The problem is to find the pressure at which the volume per atom of Ba2Hf2Te3Se3 (P-6m2) reaches 30.78 Å³, within 0.10 Å³. Calculations with SevenNet-l3i5 in SevenNet are used to answer it. Only the settings 0, 1, 2, 3 and 4 GPa may be used for runs. Intermediate values are not accessible.

A first calculation at 0 GPa gives a value of 32.43 Å³.

As the value found so far is too high and pressure lowers the volume per atom, the search continues with 1 GPa. The result at this setting is 31.53 Å³.

Drawing a straight line through the two most recent points, we expect the target at roughly 1.8 GPa. The closest setting we can use is 2 GPa. It gives 30.75 Å³.

This value is close enough to 30.78 Å³, and the search is complete after three runs.

All of the runs described so far are summarised below in the order of their execution.

```
pressure (GPa)  volume per atom (Å³)
0                              32.43
1                              31.53
2                              30.75
```